### Finding the biaxial strain in the (0001) plane that gives SiC (R3m) a set strain normal to the plane

The strain normal to the plane of SiC (R3m) depends on the biaxial strain in the (0001) plane. We look for the setting that gives -0.23 %, within 0.05 %. Each run uses MACE-MPA-0 in MACE. Our data set gives results at -2.4, -1.2, +1.2 and +2.4 % only.

We begin with +2.4 %. This gives -0.51 %. Our current result is too low. Because a crystal that is stretched in a plane usually gets thinner across it, we choose -1.2 % next. That run gives 0.27 %. A straight line through the last two runs reaches the target at about +1.1 %. The nearest available setting is +1.2 %. It gives -0.26 %. This is close enough. We end the search here.